## Searching tungsten-doped crystals that contain boron for a wanted change in volume per atom

The task is to find, among 12 tungsten-doped crystals that contain boron, one with a change in volume per atom of -2.5 % within 0.2 %. Each candidate is calculated in turn with r2SCAN in VASP 6.6.1. The distance to the site's neighbours of each candidate is known from earlier calculations:

```json
[
  {"candidate": "ZrB2", "crystal structure": "P6/mmm", "defect": "W-doped, cell of 24 atoms", "mean distance to neighbours (Å)": 2.501},
  {"candidate": "TiB2", "crystal structure": "P6/mmm", "defect": "W-doped, cell of 24 atoms", "mean distance to neighbours (Å)": 2.385},
  {"candidate": "TiB", "crystal structure": "Pnma", "defect": "W-doped, cell of 32 atoms", "mean distance to neighbours (Å)": 2.370},
  {"candidate": "ScB2", "crystal structure": "P6/mmm", "defect": "W-doped, cell of 24 atoms", "mean distance to neighbours (Å)": 2.465},
  {"candidate": "ReB2", "crystal structure": "P6_3/mmc", "defect": "W-doped, cell of 24 atoms", "mean distance to neighbours (Å)": 2.267},
  {"candidate": "HfB2", "crystal structure": "P6/mmm", "defect": "W-doped, cell of 24 atoms", "mean distance to neighbours (Å)": 2.479},
  {"candidate": "MoB", "crystal structure": "Cmcm", "defect": "W-doped, cell of 28 atoms", "mean distance to neighbours (Å)": 2.354},
  {"candidate": "ThReB4", "crystal structure": "Cmmm", "defect": "W-doped, cell of 24 atoms", "mean distance to neighbours (Å)": 2.443},
  {"candidate": "VB2", "crystal structure": "P6/mmm", "defect": "W-doped, cell of 24 atoms", "mean distance to neighbours (Å)": 2.332},
  {"candidate": "CrB", "crystal structure": "Cmcm", "defect": "W-doped, cell of 24 atoms", "mean distance to neighbours (Å)": 2.251},
  {"candidate": "TaB2", "crystal structure": "P6/mmm", "defect": "W-doped, cell of 24 atoms", "mean distance to neighbours (Å)": 2.426},
  {"candidate": "NbB2", "crystal structure": "P6/mmm", "defect": "W-doped, cell of 54 atoms", "mean distance to neighbours (Å)": 2.433}
]
```

Earlier results for tungsten-doped crystals that contain boron show that those with a larger distance to the site's neighbours mostly have a smaller change in volume per atom. This guides the choice of the next candidate.

1. Starting with W-doped NbB2, the result is -0.3 %.
2. Too high. Next is W-doped HfB2, chosen for its larger distance to the site's neighbours of 2.479 Å, and it gives -1.8 %.
3. By a linear estimate from the last two results, the target lies at a distance to the site's neighbours near 2.500 Å. Closest among the rest is W-doped ZrB2, at 2.501 Å, which gives -2.4 %.

That matches the target of -2.5 %, and the search stops after three runs.